Finding the biaxial strain in the (0001) plane that gives VGaC2 (P3m1) a set volume per atom

The task was to find the biaxial strain in the (0001) plane that brought the volume per atom of VGaC2 (P3m1) to 12.13 Å³, within 0.02 Å³. Calculations were done with PET-OMAD-S in UPET 0.3.1. The search was limited to the settings for which runs were possible, namely -1, 0, +1 and +2 %.

Starting at 0 %, we obtained 11.89 Å³.
The value was too low. Since stretching a crystal usually gives it more volume, the next run used +2 %, which gave 12.12 Å³.
It was within the tolerance, so the search stopped there.